### TiSiC2 (P3m1): biaxial strain in the (0001) plane required for a given in-plane stress

Task: find the biaxial strain in the (0001) plane that brings the in-plane stress of TiSiC2 (P3m1) to -5.1 GPa (tolerance 0.7 GPa). Method: PBE, program: VASP. Only the following settings are available for calculation: -2, -1, +1 and +2 %.

A first calculation at -2 % returns -6.7 GPa. The current result is too low. It is known that more stretching needs more tensile stress. The search therefore moves to +1 %, which yields 3.0 GPa. The target lies between the results at -2 % and +1 %, so the next run is at -1 %, between the two. It gives -3.2 GPa. Result: no setting is within the tolerance. The target -5.1 GPa is bracketed by the neighbours -2 % and -1 %, but both miss it. Closest: -2 %, with -6.7 GPa. Linear estimate for the target: about -1.5 %.